The goal is a substitution energy of 1.491 eV, within 0.100 eV, among 13 bismuth-doped crystals that contain germanium. We calculate candidates one by one with PET-MAD-S 1.6 in UPET 0.3.1. The table below lists the distance to the site's neighbours of each candidate from earlier calculations.

```
candidate  crystal structure                      defect  mean distance to neighbours (Å)
SiGe2Pb                  R3m  Bi-doped, cell of 28 atoms                           2.7294
GeSn3O8                 Pmmm  Bi-doped, cell of 24 atoms                           2.1460
SiGe2Sn                 P3m1  Bi-doped, cell of 36 atoms                           2.7162
Si3Ge3SnC               Pmm2  Bi-doped, cell of 32 atoms                           2.6498
Ge3C                    P3m1  Bi-doped, cell of 32 atoms                           2.5968
Si4GeC5                 P3m1  Bi-doped, cell of 40 atoms                           2.1453
Si5Ge2C3                  Cm  Bi-doped, cell of 30 atoms                           2.4046
ThGeSe                I4/mmm  Bi-doped, cell of 30 atoms                           3.0986
Si5Ge3                   R3m  Bi-doped, cell of 32 atoms                           2.6332
Si2GeSn                P-6m2  Bi-doped, cell of 32 atoms                           2.6855
SiGe3Sn2                P3m1  Bi-doped, cell of 36 atoms                           2.7811
Ge3Sn                   P3m1  Bi-doped, cell of 36 atoms                           2.8199
NaAlGe                P4/nmm  Bi-doped, cell of 24 atoms                           2.8723
```

Earlier results for bismuth-doped crystals that contain germanium suggest a rule of thumb. If the distance to the site's neighbours is larger, the substitution energy is mostly lower, and this steers the search. First comes Bi-doped Si5Ge2C3, with a result of 2.822 eV. This is too high, so we move to a crystal with a larger distance to the site's neighbours: Bi-doped Si5Ge3, with 2.6332 Å. It gives 1.540 eV. This crystal matches the target of 1.491 eV, and the search ends.